Which of 10 crystals that contain oxygen has an elastic constant C11 of 316.71 GPa, within 8.00 GPa? Candidates are calculated one at a time with MACE-MPA-0 using MACE.

Earlier calculations give the formation energy for every candidate. They are listed here.

| candidate | structure | formation energy (eV/atom) |
|---|---|---|
| Ba3ZrHf2O9 | P-3m1 | -3.48 |
| Y2ScAlO6 | R-3 | -3.51 |
| AlRuBi2O6 | R-3 | -1.61 |
| TiNbO4 | R-3m | -2.69 |
| Ca2ZnO3 | P-3m1 | -2.51 |
| GaCu2BiO4 | P-3m1 | -1.09 |
| LaInTeO | R3m | -1.82 |
| MgZn4CdO6 | R3 | -1.69 |
| La4Zr2SiO12 | R-3 | -3.44 |
| Ba3Bi2O6 | I4/mmm | -2.14 |

The choice of candidate relies on earlier results for crystals that contain oxygen. In those results, the elastic constant C11 is mostly lower where the formation energy is higher.

The search starts with GaCu2BiO4. The result is 111.92 GPa.

The value falls short of the target. The search moves to a lower formation energy. La4Zr2SiO12 has -3.44 eV/atom and gives 268.18 GPa.

The result is below the target. The next candidate should have a lower formation energy. That is Y2ScAlO6, at -3.51 eV/atom, which gives 312.95 GPa.

This crystal is the one that was searched for.